### Choosing the biaxial strain in the (0001) plane that gives ZrHfMoN3 (P3m1) a wanted strain normal to the plane

This search concerns ZrHfMoN3 (P3m1) and its strain normal to the plane. The target is −0.9 %, with a tolerance of 0.2 %. The setting to vary is the biaxial strain in the (0001) plane, and the runs use LDA in Quantum ESPRESSO 7.5. The available settings are limited to -2.4, -1.2, +1.2 and +2.4 %.

We begin with a run at −2.4 %. This gives 1.8 %. At this point the value is too high. The relevant fact is that a crystal that is stretched in a plane usually gets thinner across it. This points to −1.2 % as the next setting. The run gives 0.9 %. The last two runs define a straight line. That line meets the target at about +1.2 %. The next run is at the nearest available setting, +1.2 %, and gives −0.9 %. The result lies within the tolerance. The search took three runs in total.

The table below gives each run in turn. The sequence matches the order of the work.

```
strain (%)  normal strain (%)
−2.4                      1.8
−1.2                      0.9
1.2                      −0.9
```